At which strain along [11-20] under uniaxial stress does the transverse strain of InSe (P6_3/mmc) come to -0.297 %, within 0.030 %? This is answered with calculations using r2SCAN+D3(BJ) in the unnamed plane-wave code. The choice is limited to -1, -0.5, +0.5 and +1 %, because runs were possible only at these settings.

The search begins at +0.5 %, and the result there is -0.133 %. Up to this point the value was too high. It is known that a crystal that is stretched in one direction usually shrinks across it, so the search moved to +1 % and obtained -0.276 %. This meets the target within the tolerance, which ended the search.